To find the pressure at which ReMoS4 (P-3m1) has a volume per atom of 16.991 Å³ (within 0.070 Å³), I ran a series of PBE+D3(BJ) calculations in GPAW 26.7.0. No settings other than 0, 2, 4 and 6 GPa can be used for the runs.

At 4 GPa, the calculation gives 16.001 Å³. Because pressure lowers the volume per atom, and the current value is too low, the appropriate next step is 2 GPa. The run there gives 16.421 Å³. Linearly, the target would be reached at about −0.7 GPa. The nearest setting available is 0 GPa, and it yields 16.970 Å³. The result is within the tolerance, which ends the search after three runs.